Finding the biaxial strain in the (001) plane that gives TaCu3S4 (P-43m) a chosen volume per atom

The question is which biaxial strain in the (001) plane brings the volume per atom of TaCu3S4 (P-43m) to 21.40 Å³, within 0.05 Å³. Calculations with SevenNet-0 in SevenNet 0.13.0 answer it. The set of possible settings is limited to -1.6, -0.8, 0, +0.8 and +1.6 %.

Starting at -1.6 % yields 20.73 Å³.

The value so far is too low. It is known that stretching a crystal usually gives it more volume. This points to 0 %. The run there gave 21.20 Å³.

A straight line through the last two results points to roughly +0.68 %. The next run uses +0.8 %, the nearest setting. It yields 21.43 Å³.

This matches the target within the tolerance. The search ends here.

All runs appear below in the order in which they were made.

```
strain (%)  volume per atom (Å³)
-1.6                       20.73
0                          21.20
0.8                        21.43
```